### The share of Na replaced by Li at which Na6MnCl8 (Fm-3m) reaches a target volume per atom

We determine the share of Na replaced by Li at which Na6MnCl8 (Fm-3m) has a volume per atom of 18.7 Å³. The tolerance is 0.3 Å³. Calculations use PBE as implemented in the unnamed code. Calculations are available only at 0, 33.3, 66.7, 83.3 and 100 %.

At 83.3 %, the first calculation yields 19.6 Å³. The result lies above the target. A second run at 66.7 % is needed to find the direction. It yields 20.7 Å³. A straight line through the last two runs reaches the target near 97 %. The nearest available setting is 100 %. It gives 18.6 Å³. The search is complete after three runs, as this result lies within the tolerance.